Which of 11 crystals that contain niobium has a maximum zone-centre phonon frequency without LO shift of 467.9 cm⁻¹, to within 8.0 cm⁻¹? I answer it with SevenNet-0 in SevenNet 0.13.0, one candidate after another.

The table below lists the mean atomic mass of each candidate, which is already known.

| candidate | mean atomic mass (u) |
|---|---|
| TiNbC (P3m1) | 51 |
| TaNbCN (Pmm2) | 75 |
| Nb6C5S (P-31m) | 54 |
| Ba3Zr2NbO9 (P4/mmm) | 55 |
| ZrHf2NbO8 (R3m) | 56 |
| SrCaNb2O6 (P4/mmm) | 41 |
| LiNbSO2 (Cc) | 33 |
| Nb3RuCN2 (I4mm) | 60 |
| Ta3Nb2C5 (C2/m) | 79 |
| NbC (rock salt) | 52 |
| ErNbInC (P6_3mc) | 97 |

The choice follows a trend from earlier results for crystals that contain niobium: a higher mean atomic mass mostly comes with a lower maximum zone-centre phonon frequency without LO shift.

LiNbSO2 goes first, at 862.7 cm⁻¹.

That is too high, so I take a crystal with a higher mean atomic mass next: ErNbInC, whose mean atomic mass is 97 u. It gives 465.1 cm⁻¹.

It falls within the tolerance, so this crystal is the one, found after two runs.